Among 13 crystals of space group P-43m, the one with a density of 5.06 g/cm³, within 0.20 g/cm³, was sought. The density was calculated for one candidate at a time at the PBE level with VASP. For each candidate, the mean atomic mass is already known and is given in the table below.

```
candidate   mean atomic mass (u)
In4Sb3As                   112.4
Mg4Cd                       41.9
NaSc4HfNb3                  73.3
AlGa3Sb4                    90.4
InB3As4                     55.9
GaB3As4                     50.2
AlB3As4                     44.9
RuH4Cl                      23.4
SnS4                        49.4
BaPt4I                     174.1
HgTe                       164.1
CdTe4                      124.6
Be7S                        11.9
```

Among crystals of space group P-43m, a higher mean atomic mass has been found in earlier results to go mostly with a higher density, and the selection was guided accordingly. Initially, CdTe4 was calculated, and its density was found to be 6.09 g/cm³. The result lay above the target. Accordingly, a candidate with a lower mean atomic mass was selected, namely AlGa3Sb4 (90.4 u), which gave 4.99 g/cm³. With this value, the crystal sought was found, and no further candidates were examined.